Finding the right band gap among crystals that contain aluminium

Here the search runs over 15 crystals that contain aluminium: the aim is a band gap of 0.54 eV, within 0.10 eV, and each candidate is calculated on its own with rSCAN in GPAW. The structures used here come from an earlier relaxation with PBEsol, a different method from the one used for the values.

What we do know beforehand is the mean atomic mass of every candidate, as follows.

```
candidate            mean atomic mass (u)
AlGa2AsP2 (I-4m2)                      51
AlCd (R-3m)                            70
LiAlO2 (P4_12_12)                      16
AlGaIn2P4 (P-4m2)                      56
Al8Cu3Pt (C222)                        50
Al2S3 (R-3c)                           30
Al4TeSeS2 (Pm)                         47
Al4AsP3 (Cm)                           34
AlGa2As3 (Imm2)                        65
AlGaTlP3 (Imm2)                        66
Ga3AlN4 (P-43m)                        37
AlGaIn4As2P4 (C222)                    69
AlGaIn2Sb4 (Pmm2)                     102
AlGa7Au4 (Amm2)                       109
AlGa2InSb4 (P3m1)                      96
```

Looking at earlier results for crystals that contain aluminium, a higher mean atomic mass generally comes with a smaller band gap. This trend, limited to crystals that contain aluminium, shapes the search.

For LiAlO2, the first crystal calculated, the band gap is 5.46 eV. The last result is too high. Going to a higher mean atomic mass means AlGa7Au4, with 109 u, and its result is 0.00 eV. A straight line through the last two points suggests a mean atomic mass near 100 u. Of those left, AlGaIn2Sb4 (102 u) comes closest, and yields 0.52 eV. With that result, the search has found its crystal, after three runs.